Search for the strain along [0001] under uniaxial stress that brings the band gap of K4CdP2 (R-3m) to 1.00 eV, within 0.01 eV. The values are calculated with PBEsol in PySCF. The atomic positions and cells were relaxed with LDA before this step. Only the following settings are available: 0, +1, +2 and +3 %.

A first calculation at 0 % yields 1.02 eV. The first run used a setting at one end of the range. Its result was too high. Only settings on one side remain. The next run uses +2 % and gives 0.97 eV. Draw a straight line through the last two results. It meets the target at roughly +0.8 %. Next run: +1 %, giving 1.00 eV. The tolerance is met. The search stops here.